The question was which of 10 crystals that contain bismuth had a band gap of 2.2 eV, within 0.1 eV. We calculated the band gap one candidate at a time, with RPBE+D3 in GPAW. All the crystal structures had been relaxed beforehand with PBE+D3(BJ), and those were the structures the calculations used.

This was the mean atomic mass we already knew for each candidate:

| candidate | structure | mean atomic mass (u) |
|---|---|---|
| Bi4Sb4Te5Se7 | P2/m | 125.69 |
| BiClO | P4/nmm | 86.81 |
| BiSbS3 | Pnma | 85.38 |
| Bi3Sb4AsTe6Se6 | Pm | 121.42 |
| BiSbTe3 | R3m | 142.71 |
| Bi2Te3 | R-3m | 160.15 |
| BiSbI3Cl3 | P3 | 102.22 |
| BiSbSe3 | R-3m | 113.53 |
| BiIO | P4/nmm | 117.29 |
| Bi2Sb2Te3Se3 | Cm | 128.12 |

We relied on a trend from earlier results for crystals that contain bismuth: a higher mean atomic mass mostly came with a smaller band gap.

Our first calculation was for BiIO and gave a band gap of 1.6 eV. The value was too low. Next came BiSbI3Cl3, a crystal with a lower mean atomic mass (102.22 u), and it gave 2.2 eV. That matched 2.2 eV, which made this the crystal we had been after.